# Finding the share of Se replaced by Te that gives Pt3Se4S2 (single layer) the band gap we want

At what share of Se replaced by Te does the band gap of Pt3Se4S2 (single layer) reach 1.58 eV, to within 0.05 eV? In this example we answer that question with r2SCAN calculations in VASP. Only the following settings are available for the runs: 0, 25, 50, 75 and 100 %.

Our first calculation is at 75 %. The result is 0.61 eV. We are below the target, and we cannot tell from one result which way to go. A run at 25 % gives 1.13 eV.

Since the last step did not go far enough, we carry on in the same direction to 0 % and obtain 1.59 eV. This is near enough to 1.58 eV, so we stop after three runs. If we interpolate between runs, the value would be exactly 1.58 eV at roughly 0.5 %.